## Adjusting share of Ga replaced by Al to reach a chosen band gap in Ga2PbO4 (Ama2)

Goal: a band gap of 3.71 eV (tolerance 0.02 eV) for Ga2PbO4 (Ama2), by adjusting the share of Ga replaced by Al. Method: PBEsol in Quantum ESPRESSO. Only the settings 0, 25, 50, 75 and 100 % are open to me for calculations.

The first run, at 100 %, gave 3.91 eV. Because the first result was too high at the extreme setting, only one side of the range is left to search. I took 75 % next and obtained 3.79 eV.

The linear estimate from the two latest runs is 58 %. Taking the nearest setting, 50 %, I obtained 3.72 eV. The result lies within the tolerance of the target, so no further runs are needed.